The question was which of 13 crystals that contain aluminium had a minimum direct gap of 1.3 eV, within 0.2 eV. We calculated the minimum direct gap one candidate at a time, with HSE06 in VASP. All the crystal structures had been relaxed beforehand with PBE, and those were the structures the calculations used. The mean atomic mass of every candidate was already known and was listed as follows.

| candidate | structure | mean atomic mass (u) |
|---|---|---|
| ScAl2GaN4 | Pm | 28.08 |
| VAlAg4O6 | F222 | 50.45 |
| RbAlF4 | P4/mbm | 31.41 |
| AlN | WC type | 20.49 |
| YAlIn2N4 | Cm | 50.19 |
| ScAl2GaN4 | Cm | 28.08 |
| AlInSbAs | Pm | 84.62 |
| Al4Sb3As | P-4m2 | 68.52 |
| Al2SiGeO7 | Cm | 24.24 |
| Al3BN4 | Pm | 18.47 |
| Al3InP4 | P-43m | 39.96 |
| Al2Ga3Sb2As3 | R3m | 73.14 |
| AlGaPN | Pmc2_1 | 35.42 |

We relied on a trend from earlier results for crystals that contain aluminium: a higher mean atomic mass mostly came with a smaller minimum direct gap.

First up was Al2Ga3Sb2As3. Its minimum direct gap was 0.3 eV. The value was too low. Next came VAlAg4O6, a crystal with a lower mean atomic mass (50.45 u), and it gave 1.2 eV. This was the crystal we wanted, so we stopped there.